Task: find the biaxial strain in the (0001) plane at which the volume per atom of Ni4CuAuSn2 (R-3m) reaches 14.94 Å³, within 0.04 Å³. Calculations use PET-OMat-S in UPET 0.3.1. Runs are possible at 0, +1.5, +3 and +4.5 % only.

The first run is at 0 %. It gives 14.08 Å³. The value so far is too low. Since stretching a crystal usually gives it more volume, the next setting is +1.5 %. It gives 14.34 Å³. A linear estimate puts the target near +5.0 %. The run at +4.5 %, the nearest available, gives 14.95 Å³. This is within the tolerance. The search ends after three runs.